Locating the pressure at which Re (hcp) attains a target change in volume per atom

At what pressure does Re (hcp) attain a change in volume per atom of −0.595 %, to within 0.090 %? Calculations with r2SCAN in the unnamed plane-wave code are used to answer this. Calculations are available only at the following settings: 2.5, 5, 7.5 and 10 GPa.

The initial setting is 10 GPa. This gives −2.409 %. The first run used the extreme setting, and the value it gave is too low. Only settings on one side of the range remain, so 5 GPa is tried next. It gives −1.245 %.

A straight line through the last two results reaches the target at about 2.2 GPa. The nearest available setting, 2.5 GPa, gives −0.635 %. This is within the tolerance around the target, and no further runs are needed. The search required three runs in total.